The question is which pressure brings the density of ZrTiPb2O6 (P4/mmm) to 8.045 g/cm³, within 0.030 g/cm³. Each run uses PBE in VASP 6.6.1. Runs can be made at 0, 3, 6, 9 and 12 GPa and at no other settings.

The first run, at 9 GPa, gives 8.309 g/cm³. So far the result is too high, and pressure raises the density. The search therefore moves to 6 GPa: 8.181 g/cm³. A straight line through the last two runs reaches the target at about 2.8 GPa. The nearest available setting, 3 GPa, gives 8.046 g/cm³. That meets the target of 8.045 g/cm³ within tolerance. The search stops here, after three runs.